Search over pressure for a set volume per atom of ZrTiO4 (P-4m2)

ZrTiO4 (P-4m2): which pressure gives a volume per atom of 10.239 Å³, to within 0.030 Å³? Calculations with PBEsol in Quantum ESPRESSO should answer this. Possible settings for the runs: 0, 2.5, 5 and 10 GPa only.

Run 1, at 0 GPa, gives 10.399 Å³. The result is too high, and pressure lowers the volume per atom. Moved to 2.5 GPa accordingly, which gives 10.257 Å³. That meets the target of 10.239 Å³ within tolerance. No further runs needed.